Screening crystals of space group I-42m by minimum direct gap

To find a crystal with a minimum direct gap of 2.133 eV, within 0.060 eV, among 11 crystals of space group I-42m, we calculate the minimum direct gap of the candidates one by one, with LDA in CP2K 2026.2.

The table below gives the formation energy of the candidates, as found in earlier calculations.

```
candidate   formation energy (eV/atom)
KAg2SbTe4                        -0.13
GaInTl2Se4                       -0.51
Ga4AsP3                          -0.40
Al2SnPbO6                        -2.25
Mg2AlAgSe4                       -0.88
Al2GaInP4                        -0.48
Rb2GaInSe4                       -0.93
ScTi2AgO6                        -2.90
K2GaInSe4                        -0.94
Al2GaInN4                        -1.10
KLaSn2O6                         -2.32
```

Among crystals of space group I-42m, a higher formation energy has mostly gone with a smaller minimum direct gap in earlier results. We use this to decide which candidate to try.

First we calculate Ga4AsP3 and obtain 1.360 eV.

That is too low, so we turn to a crystal with a lower formation energy: Al2GaInN4, whose formation energy is -1.10 eV/atom. It gives 2.091 eV.

This crystal satisfies the requirement, and we can stop after two runs.